The question is at which strain along [0001] under uniaxial stress the volume per atom of CuSn (NiAs type) reaches 19.44 Å³, within 0.01 Å³. I answered it with SevenNet-0 calculations in SevenNet 0.13.0. The runs are limited to -2, -1, 0, +1 and +2 %.

The first run, at 0 %, gives 19.37 Å³.

The current value is too low. The relevant fact here is that stretching a crystal usually gives it more volume. Following it, the next setting is +1 %. That run gives 19.44 Å³. This is close enough to 19.44 Å³. The search ends after two runs.